This search uses PBEsol in SIESTA to find the biaxial strain in the (010) plane at which ZrSnPb2O6 (Pmm2) reaches a density of 8.10 g/cm³ within 0.02 g/cm³. The calculations can only be run at the following settings: 0, +1.2, +2.4 and +3.6 %.

A first run at 0 % returns 8.38 g/cm³. The result so far is too high. Since stretching a crystal usually lowers its density, the next setting should lie on the side that corrects this, so we ran +1.2 %, which gave 8.24 g/cm³. From a linear estimate based on the last two runs, about +2.4 % should reach the target. The closest setting available is +2.4 %, giving 8.11 g/cm³. This result meets the target within the tolerance, so we stopped the search at this point.